The maximum gap near the Fermi level of ZnCd4Se5 (I-4m2) should come to 0.645 eV, within 0.008 eV. I search over the share of Se replaced by P, with WC in SIESTA. Runs are possible at 0, 4, 10 and 20 % only.

The first run, at 4 %, gives 0.623 eV. Too low, direction unknown. I try 20 % and get 0.536 eV.

The last step moved away from the target. So I try 0 %, on the other side. Result: 0.664 eV. I found no setting within the tolerance. Between the neighbours 0 % and 4 % the result passes 0.645 eV, at about 1.9 % if I draw a straight line. The nearer of the two is 0 %, with 0.664 eV.